The task here is to find the share of Si replaced by Ge at which the Debye temperature of Mg2Si (antifluorite) comes to 572.1 K, within 6.0 K. We answer it by calculation with PBEsol in VASP. Calculations are available only at the following settings: 0, 25, 50 and 75 %.

At 50 %, the starting point, the result is 487.5 K. The result falls short of the target. One run cannot show the direction, so we try 75 % as well and obtain 460.3 K.

The last step went the wrong way, so the next run is made on the other side, at 25 %. It gives 519.2 K. The last step went the right way but not far enough, so the next run is made further on, at 0 %. It gives 572.7 K. The target of 572.1 K is thus met within the tolerance, and the search ends.